### Biaxial strain in the (001) plane as a control parameter for the band gap of Mg5Cd2O7 (C2/m)

For Mg5Cd2O7 (C2/m), the biaxial strain in the (001) plane is sought at which the band gap comes to 1.72 eV, with a tolerance of 0.01 eV. Each run is a PBE+D3(BJ) calculation in GPAW. Structural relaxation preceded these calculations and was performed with PBEsol. Calculations are available only at -3, -2, -1 and 0 %.

At 0 %, the starting point, the value is 1.66 eV. A value that is too low at the extreme setting of the range leaves only one direction open. The search continued with -1 % and obtained 1.72 eV. The search ends at -1 % with a value of 1.72 eV, which lies within the tolerance.